Which strain along [110] under uniaxial stress gives TaNbB2O8 (I-4m2) the wanted volume per atom

For TaNbB2O8 (I-4m2), the strain along [110] under uniaxial stress is varied until the volume per atom comes within 0.01 Å³ of 8.73 Å³. All runs use LDA in VASP. The settings that can be computed are -1, 0, +1 and +2 %.

The first run, at -1 %, gives 8.64 Å³.

So far the result is too low. Since stretching a crystal usually gives it more volume, the search moves to 0 %. The value there is 8.67 Å³.

By a straight line through the last two results, the target lies at about +2.0 %. +2 % is the nearest setting that can be used. It gives 8.73 Å³.

This is within the tolerance of the target. The search ends.